Dependence of the minimum direct gap of Na2HgO2 (I4/mmm) on biaxial strain in the (001) plane

This search addresses the biaxial strain in the (001) plane at which Na2HgO2 (I4/mmm) attains a minimum direct gap of 1.77 eV (tolerance 0.01 eV), using FLEUR at the PBE level. Structural relaxation was performed separately, using PBEsol, before the properties were computed. Calculations were restricted to -4.5, -3, -1.5 and 0 %.

The first run, at 0 %, gives 1.92 eV.

The value from the first run at an extreme setting was found to be too high, which left settings on one side only. -3 % was taken next and gave 1.77 eV.

With 1.77 eV at -3 %, the target is reached. In total, two runs were required.